**Finding the pressure that gives ZnSe3N (C2/m) a chosen density**

Using PBE+D3(BJ) in VASP, we look for the pressure at which ZnSe3N (C2/m) has a density of 5.78 g/cm³, give or take 0.03 g/cm³. The workflow can run calculations only at 0, 1.5, 3 and 4.5 GPa.

Our first setting is 0 GPa. The result is 5.39 g/cm³.

The next run uses 3 GPa. It was chosen because the value so far is too low and because pressure raises the density. The result is 5.76 g/cm³.

That is close enough to 5.78 g/cm³ to fall within the tolerance, and the search stops after two runs.